## Matching a required effective hole mass within a set of crystals of space group Imm2

Calculations with PBE in GPAW 26.7.0 were run one candidate at a time to find which of 12 crystals of space group Imm2 gives an effective hole mass of 0.77 mₑ within 0.03 mₑ. Before these calculations, all structures were relaxed with PBEsol.

Previously calculated band gaps of the candidates are listed below.

| candidate | band gap (eV) |
|---|---|
| AlGaInAs3 | 0.551 |
| MgCd2Se3 | 1.230 |
| Al7GaAs6P2 | 1.256 |
| Ag5IBrCl3 | 0.714 |
| AlGa2In2N5 | 0.959 |
| AlGaTlP3 | 0.950 |
| Ga2InAs2P | 0.395 |
| Au4BrCl3 | 1.867 |
| Zn2HgTe2Se | 0.328 |
| SiGe2SnO8 | 1.812 |
| Au4Br3Cl | 1.929 |
| Cd4HgTe5 | 0.434 |

Previous results for crystals of space group Imm2 had shown that a larger band gap was mostly accompanied by a larger effective hole mass, and the next pick was based on this.

The first candidate was MgCd2Se3, with an effective hole mass of 0.32 mₑ. To bring the value up, a larger band gap was needed. Au4Br3Cl, at 1.929 eV, was calculated and returned 0.77 mₑ. This crystal matched the requirement, and the search ended after two runs.